This search asks which of 13 crystals that contain tin reaches a density of states near the Fermi level of 0.43 states/eV per atom, within 0.03 states/eV per atom. The density of states near the Fermi level is computed for a single candidate at each step, with PBE in GPAW. From earlier calculations we already know the mean nearest-neighbour distance of each candidate:

| candidate | structure | mean nearest-neighbour distance (Å) |
|---|---|---|
| Sn5C3 | P-43m | 2.347 |
| MgCu2SnSe4 | C2/m | 2.596 |
| LaRu3Sn2 | P6/mmm | 2.790 |
| InAu2Sn | F-43m | 3.070 |
| LaFe3Sn2 | P6/mmm | 2.771 |
| MgFeSn2H6 | Amm2 | 1.686 |
| Sc6InSnC2 | Fm-3m | 2.456 |
| Si3GeSnC3 | Pmm2 | 2.031 |
| Sc3SnC | Pm-3m | 2.451 |
| Mg6InSn | P4/mmm | 3.166 |
| NiCuSn3 | P3m1 | 2.689 |
| TaSnPbC | Pmm2 | 2.344 |
| InAg5Sn2 | Pmm2 | 2.989 |

In earlier results for crystals that contain tin, mean nearest-neighbour distance and density of states near the Fermi level mostly rise together: a larger mean nearest-neighbour distance tends to mean a higher density of states near the Fermi level. The search begins with NiCuSn3, which gives 0.49 states/eV per atom. With the result above the target, the next choice is MgCu2SnSe4, which has a smaller mean nearest-neighbour distance of 2.596 Å. Its result is 0.41 states/eV per atom. This crystal is the one we were looking for, and the search stops here.